The task is to find a maximum gap near the Fermi level of 1.633 eV, within 0.200 eV, among 11 point defects in crystals that contain potassium. Candidates are calculated one at a time using PBEsol in the unnamed plane-wave code. Earlier calculations give the distance to the site's neighbours of each candidate:

| candidate | crystal structure | defect | mean distance to neighbours (Å) |
|---|---|---|---|
| KAuS | Cmcm | N-doped, cell of 24 atoms | 1.978 |
| CsKAs2F12 | P-1 | 16.7% Si | 1.692 |
| KHF2 | I4/mcm | Cl-doped, cell of 32 atoms | 1.647 |
| KClO3 | P2_1/m | Se-doped, cell of 40 atoms | 1.668 |
| KPH2O4 | Fdd2 | Si-doped, cell of 32 atoms | 1.642 |
| KLuS2 | C2/m | P-doped, −1.5% biaxial strain in the (10-10) plane, cell of 36 atoms | 2.703 |
| KY2CuS4 | Cmcm | N-doped, cell of 32 atoms | 2.450 |
| RbKAl2F8 | Cmmm | Ge-doped, cell of 24 atoms | 1.969 |
| K2TaSbO6 | Fm-3m | Cl-doped, cell of 40 atoms | 2.306 |
| K5CuSb2 | R-3m | S-doped, +1.2% biaxial strain in the (0001) plane, cell of 32 atoms | 2.157 |
| K2BrClO6 | R3m | Se-doped, cell of 40 atoms | 1.677 |

The choice is guided by earlier results for point defects in crystals that contain potassium: where the distance to the site's neighbours is larger, the maximum gap near the Fermi level is mostly smaller.

The first result, for Si-doped KPH2O4, is 5.400 eV. Too high. The next choice is Cl-doped K2TaSbO6, whose distance to the site's neighbours of 2.306 Å is larger, and its result is 1.790 eV. That meets the target of 1.633 eV within the tolerance. The search ends here, after two runs.